### Selection among crystals that contain indium by effective hole mass

Calculations with PBEsol in VASP 6.6.1 are used to find, among 10 crystals that contain indium, one with an effective hole mass of 0.69 mₑ within 0.02 mₑ. Each calculation treats a single candidate. The following table lists the candidates together with their band gap, taken from earlier calculations.

| candidate | band gap (eV) |
|---|---|
| Sc6Al3GaIn2N12 (P-1) | 1.286 |
| InAlN2 (P-6m2) | 0.686 |
| Y2InN3 (I4/mmm) | 0.674 |
| AlGa2In3P6 (C2) | 1.174 |
| AlGa3InAs4P (Cm) | 0.500 |
| YScInN3 (Pmmm) | 0.736 |
| NbInS2O2 (P2_1) | 1.508 |
| Al2GaIn3As4P2 (Pm) | 0.388 |
| Ga2InN3 (C222_1) | 0.759 |
| InBN2 (R3m) | 0.824 |

In earlier results for crystals that contain indium, the band gap and the effective hole mass mostly rise together, a larger band gap corresponding to a larger effective hole mass. This trend directs the search.

For Al2GaIn3As4P2, the first candidate, the calculation gives 0.11 mₑ.

Too low a result calls for a larger band gap. The candidate Ga2InN3, at 0.759 eV, gives 0.25 mₑ.

This is too low, so a crystal with a larger band gap is taken next: Sc6Al3GaIn2N12, with a band gap of 1.286 eV. It gives 0.70 mₑ.

With this result the search among the crystals is complete, after three runs.